**Which value of the biaxial strain in the (010) plane brings P (Cmce) to the wanted mean nearest-neighbour distance**

To see where the mean nearest-neighbour distance of P (Cmce) comes to 2.2429 Å within 0.0010 Å, I varied the biaxial strain in the (010) plane and calculated each case with PBE+D4 in CP2K. Runs are possible only at 0, +0.8, +1.6 and +2.4 %.

I started at 0 % and got 2.2224 Å.
The value so far was too low. Since stretching a crystal usually moves its atoms apart, I knew which side to go to, and the next run at +0.8 % gave 2.2309 Å.
The last two runs, joined by a straight line, point to about +1.93 %. I went with +1.6 %, the closest I could do, which gave 2.2394 Å.
That moved toward the target, though not enough. I continued to +2.4 % and got 2.2435 Å.
Close enough to the target, so I stopped here.
Interpolating between the runs, exactly 2.2429 Å would be reached at about +2.283 %.